## On the biaxial strain in the (0001) plane required for a prescribed minimum direct gap of Ge3N4 (P6_3/m)

At which biaxial strain in the (0001) plane does the minimum direct gap of Ge3N4 (P6_3/m) come to 3.91 eV, within 0.03 eV? This is determined from HSE06@PBE calculations carried out in GPAW. Prior to these calculations, all structures were relaxed with PBEsol. Only the settings -1.5, -0.75, 0, +0.75 and +1.5 % are accessible to the calculations.

The initial run is made at 0 % and yields 3.61 eV. This is below the target. To establish which way the value changes, a second run is made at +0.75 %, with the result 3.43 eV. The straight line through the two most recent results meets the target at roughly -1.25 %. At -1.5 %, the nearest setting that can be used, the calculation gives 3.90 eV. This value meets the target of 3.91 eV within the tolerance, and no further run is needed.